The runs below seek the biaxial strain in the (001) plane at which TiWO5 (Pm) has a mean nearest-neighbour distance of 1.890 Å, within 0.002 Å. All of them were carried out with PET-OMat-S in UPET 0.3.1. The settings available for runs are -2, -1, 0, +1 and +2 %, and each run uses exactly one of them.

Starting at 0 %, the value obtained is 1.901 Å.

The result up to here was too high. Given that stretching a crystal usually moves its atoms apart, the appropriate next setting was −2 %, and it gave 1.879 Å.

A straight line through the last two runs reaches the target at about −1.0 %. The nearest available setting is −1 %, and the run there gives 1.890 Å.

As this lies within the tolerance of the target, the search ended at this point.